**Search over the biaxial strain in the (11-20) plane for a target in-plane stress of ScGaO3 (P6_3/mmc)**

The aim is an in-plane stress of 3.46 GPa for ScGaO3 (P6_3/mmc), within 0.70 GPa. The biaxial strain in the (11-20) plane required is searched for with r2SCAN in VASP. Calculations are available for -2.4, -1.2, +1.2 and +2.4 % only.

At −2.4 %, the first run yields −7.16 GPa. The result is too low, and more stretching needs more tensile stress. The next setting is therefore −1.2 %, for which −3.74 GPa is obtained. From the last two runs, a straight line suggests about +1.3 %. The closest setting available is +1.2 %, which yields 3.67 GPa. The target of 3.46 GPa is met within the tolerance, and the search is stopped.